Task: find the biaxial strain in the (0001) plane that gives InAlN2 (P3m1) a volume per atom of 13.170 Å³, within 0.030 Å³. The answer comes from AM05 calculations done in SIESTA. Runs can only be done at -1.6, -0.8, 0, +0.8 and +1.6 %.

The first setting is 0 %, and it gives 13.039 Å³.

The current result is too low, and stretching a crystal usually gives it more volume. The search therefore continues with +1.6 %, which gives 13.332 Å³.

A linear estimate from the last two runs points to about +0.72 %. The closest setting on offer is +0.8 %. It gives 13.186 Å³.

This is within the tolerance, and the search ends after three runs.